## Tuning the volume per atom of Zr3HfO8 (P-4m2) by strain along [001] under uniaxial stress

For Zr3HfO8 (P-4m2), we want the strain along [001] under uniaxial stress at which its volume per atom equals 11.69 Å³ within 0.02 Å³. Runs with PBE in VASP settle this. The settings available for the runs were 0, +1.2, +2.4 and +3.6 %, and no others.

The search begins at 0 %, with a result of 11.47 Å³. The value so far is too low. Since stretching a crystal usually gives it more volume, the next setting should lie on the side that corrects this, so we try +2.4 %, which gives 11.69 Å³. The result is within the tolerance, so the search is complete after two runs in total.